Among 11 crystals of space group Pmmm, we search for one with a volume per atom of 15.26 Å³ within 0.80 Å³, calculating each candidate separately with PBEsol in VASP 6.6.1.

The candidates and their known mean atomic masses are listed in the table.

| candidate | mean atomic mass (u) |
|---|---|
| Pb4Te3Se | 161.3 |
| ZrTa3C4 | 85.3 |
| Co2NiPd | 70.7 |
| Zr2TiMoB8 | 34.4 |
| Zn2Cd2TeS3 | 72.4 |
| Ca3La3Sn2 | 96.8 |
| MnFePd2 | 80.9 |
| Sc2AlInN4 | 36.0 |
| Al5Ir | 54.5 |
| MnInNiRh | 82.8 |
| Ba2AuSbS4 | 90.2 |

Among crystals of space group Pmmm, a higher mean atomic mass has mostly come with a larger volume per atom in earlier results. The search used this to decide which candidate to try.

We start with Sc2AlInN4, which gives a volume per atom of 10.89 Å³.

The value lies below the target. The next candidate, Al5Ir, has a higher mean atomic mass of 54.5 u and gives 14.96 Å³.

The search stopped here, since this crystal gives the required value within the tolerance.